### Finding the share of P replaced by Sb at which LiZnP (half-Heusler) reaches a target Poisson's ratio

The question here is at which share of P replaced by Sb the Poisson's ratio of LiZnP (half-Heusler) reaches 0.217, within 0.002. Calculations with PET-MAD-S 1.6 in UPET are used to answer it. Only the settings 0, 25, 50, 75 and 100 % were available for the runs.

A first run is made at 25 % and gives 0.185. One run does not reveal in which direction a higher value lies, so a second run is made at 75 %. The result is 0.207. Drawing a straight line through the last two results puts the target at about 98 %, so the next run is at 100 %, the nearest setting available. It gives 0.217. Since this result is close enough to the target of 0.217, the search ends.